This entry searches for the thickness of a hydrogen-capped film with (11-20) faces at which Si3Sn (P3m1) has an ionisation energy of 5.633 eV, within 0.050 eV. All runs use r2SCAN in the unnamed code. Runs are available only at 4, 6, 8 and 10 Å.

The search starts at 6 Å. The result is 5.262 eV.

That is too low. One run does not show which way to go. A second run is made at 4 Å. It gives 5.662 eV. The run at 4 Å gives 5.662 eV, which meets the target. Total: two runs.